Among 9 crystals of the CdI2 type, we look for one with a bulk modulus of 19.92 GPa, to within 2.00 GPa. Each candidate is calculated in turn, with LDA in SIESTA.

The table lists the volume per atom of each candidate, as known from earlier calculations.

| candidate | volume per atom (Å³) |
|---|---|
| PtTe2 | 24.11 |
| MgCl2 | 20.96 |
| MgBr2 | 25.19 |
| SiSe2 | 20.65 |
| MgI2 | 32.60 |
| WS2 | 16.72 |
| GeSe2 | 21.82 |
| NaGe2 | 22.43 |
| RuSe2 | 18.70 |

For crystals of the CdI2 type, earlier results suggest a simple rule: a larger volume per atom mostly means a lower bulk modulus. We follow it here.

We begin with PtTe2, which gives 72.65 GPa. That is too high, so next we take a crystal with a larger volume per atom: MgI2, whose volume per atom is 32.60 Å³. It gives 20.22 GPa. Close enough to 19.92 GPa. This crystal is the one we were after.